Adjusting strain along [100] under uniaxial stress to reach a specified density in NbWO4 (Cmmm)

Target: a density of 8.289 g/cm³ (tolerance 0.008 g/cm³) for NbWO4 (Cmmm), to be reached by adjusting the strain along [100] under uniaxial stress. Method PET-OMAD-S, code UPET 0.3.1. Calculations are limited to -1.5, -0.75, 0, +0.75 and +1.5 %.

A first calculation at +1.5 % yields 8.244 g/cm³. The search moves to 0 %, because the value is too low and stretching a crystal usually lowers its density. At 0 % the result is 8.331 g/cm³. From the last two runs, a linear estimate gives roughly +0.72 %. The closest setting that can be used is +0.75 %. It yields 8.288 g/cm³. This matches the target within tolerance. Three runs in total.